Searching crystals that contain lead for a wanted effective electron mass

This search asks which of 12 crystals that contain lead reaches an effective electron mass of 0.20 mₑ, within 0.02 mₑ. We use rev-vdW-DF2 in VASP and calculate one candidate at a time.

The following table gives, for each candidate, the band gap found in earlier calculations.

<table>
<tr><th>candidate</th><th>structure</th><th>band gap (eV)</th></tr>
<tr><td>Sn2Pb2Te3Se</td><td>Pm</td><td>0.389</td></tr>
<tr><td>MgPbO2</td><td>P4/nmm</td><td>1.797</td></tr>
<tr><td>Sn3PbO4</td><td>Cm</td><td>1.365</td></tr>
<tr><td>CdPbSeS</td><td>P6_3mc</td><td>1.008</td></tr>
<tr><td>SnPb3O4</td><td>I4mm</td><td>0.927</td></tr>
<tr><td>CdPbBr4</td><td>P2/m</td><td>2.565</td></tr>
<tr><td>PbBi2Se4</td><td>R-3m</td><td>0.299</td></tr>
<tr><td>PbZrO3</td><td>P4mm</td><td>2.217</td></tr>
<tr><td>Pb4TeSe2S</td><td>Cm</td><td>0.595</td></tr>
<tr><td>BePbS2</td><td>P-6m2</td><td>0.755</td></tr>
<tr><td>Pb2SeS</td><td>P4/nmm</td><td>0.326</td></tr>
<tr><td>TaPb2SbO6</td><td>Pmm2</td><td>0.620</td></tr>
</table>

Our choice was guided by earlier results for crystals that contain lead, which show that those with a larger band gap mostly also have a larger effective electron mass. We begin the search with CdPbSeS and obtain an effective electron mass of 0.29 mₑ. We need to bring the value down, so the next crystal should have a smaller band gap. We pick TaPb2SbO6 (0.620 eV) and get 0.50 mₑ. Against the rule of thumb, TaPb2SbO6 takes us further from the target. The band gap is clearly not the whole story, but the search goes on. We need to bring the value down, so the next crystal should have a smaller band gap. We pick PbBi2Se4 (0.299 eV) and get 0.13 mₑ. Drawing a straight line through the last two results, we expect the target near a band gap of 0.360 eV. The closest remaining candidate is Sn2Pb2Te3Se (0.389 eV), which yields 0.19 mₑ. That matches the target of 0.20 mₑ, and so this crystal is the one sought. The search took four runs in total.